Using VASP 6.6.1 with PBEsol, we locate the strain along a shortest lattice vector under uniaxial stress at which WTe2 (single layer) reaches an ionisation energy of 4.69 eV to within 0.01 eV. The available settings are limited to -3, -1.5, 0, +1.5 and +3 %.

The first run, at 0 %, gives 4.75 eV.

Since one run alone does not reveal the direction and the value is too high, we try +1.5 % next and obtain 4.78 eV.

A linear estimate from the last two runs places the target near -3.0 %. We run the closest available setting, -3 %, and obtain 4.67 eV.

The last two runs define a straight line that meets the target at about -2.2 %. We therefore calculate at -1.5 %, the nearest option, which gives 4.73 eV.

The target of 4.69 eV falls between the results of the adjacent settings -3 % and -1.5 %. Both miss the tolerance, so the search finds no suitable setting. The best of the two is -3 %, which gives 4.67 eV, and a straight line between the results meets the target at about -2.5 %.